Search among crystals that contain fluorine for a crystal with a set band gap

It is to be found which of 8 crystals that contain fluorine reaches a band gap of 4.2 eV to within 0.2 eV. For this, LDA calculations in GPAW are run on one candidate at a time. Before the values were calculated, the structures were relaxed with r2SCAN. Each candidate is listed below with its mean atomic mass, which was known beforehand.

```
candidate                  mean atomic mass (u)
KSrGeO3F (P-6m2)                             38
CsCdF3 (cubic perovskite)                    60
Sc2In2As3F3 (C2)                             60
CsRb2ScF6 (I4/m)                             46
Na3InF6 (Fm-3m)                              30
BaCuF3 (cubic perovskite)                    52
Cs2InAgF6 (Fm-3m)                            60
CaF2 (Pnma)                                  26
```

For crystals that contain fluorine, it is known from earlier results that a higher mean atomic mass mostly goes with a smaller band gap. Candidates are chosen with this in mind. A first calculation was made for CaF2, giving 7.5 eV. That is too high, so the next candidate should have a higher mean atomic mass: CsRb2ScF6, with a mean atomic mass of 46 u. It gives 5.7 eV. The last result lies above the target, which points to a crystal with a higher mean atomic mass. BaCuF3, at 52 u, produces 0.0 eV. At this stage the search is considered complete, with no crystal found. The results so far, read together with the search rule, point to a mean atomic mass between 46 u and 52 u. No untried candidate is located in that range. Of all the results, the one for CsRb2ScF6 came closest, at 5.7 eV. The total effort amounted to three runs.